The task is to find the strain along [001] under uniaxial stress at which Sr2In2O5 (Ima2) has a band gap of 0.961 eV, to within 0.006 eV. Calculations with PBE, run in GPAW 26.7.0, are used for this. For this question, the available settings are -3, -2, -1 and 0 % only.

The search starts at -3 %. The result there is 0.872 eV. Since the first run sat at the end of the available range and fell short of the target, the remaining candidates all lie on one side. -2 % is taken next and yields 0.921 eV.

The last two results, joined by a straight line, meet the target at about -1.2 %. At -1 %, the available setting closest to this, the result is 0.961 eV. Since this value is within the tolerance, no further run is needed. In total, the search took three runs.